### Which of the crystals of three elements has the wanted minimum direct gap

DD-r2SCANH calculations in VASP are run one candidate at a time to find which of 13 crystals of three elements has a minimum direct gap of 1.886 eV, within 0.300 eV. Relaxation of the structures had been done with r2SCAN in advance.

Below, the known mean atomic mass is given for each candidate.

| candidate | mean atomic mass (u) |
|---|---|
| Sn2SeS3 (R-3m) | 68.8 |
| CuScO2 (P6_3/mmc) | 35.1 |
| NaBeSb (P6_3/mmc) | 51.3 |
| KNbO3 (R-3) | 36.0 |
| TaTlPt (half-Heusler) | 193.5 |
| Y2Si2O7 (C2/m) | 31.5 |
| MgCdO2 (R3m) | 42.2 |
| LiZnAs (half-Heusler) | 49.1 |
| Hf3TiO8 (Cmmm) | 59.3 |
| ZrHf3O8 (Cmmm) | 62.9 |
| Lu2Si2O7 (C2/m) | 47.1 |
| Mg5ZnO6 (P4/mmm) | 23.6 |
| RbTaO3 (cubic perovskite) | 62.9 |

In earlier results for crystals of three elements, crystals with a higher mean atomic mass mostly show a smaller minimum direct gap, and the candidates are chosen accordingly. First, TaTlPt is calculated, giving 1.416 eV. Since the result is too low, Sn2SeS3 is chosen for its lower mean atomic mass (68.8 u). It gives 1.872 eV. With the target of 1.886 eV met within the tolerance, this crystal is the one that was looked for.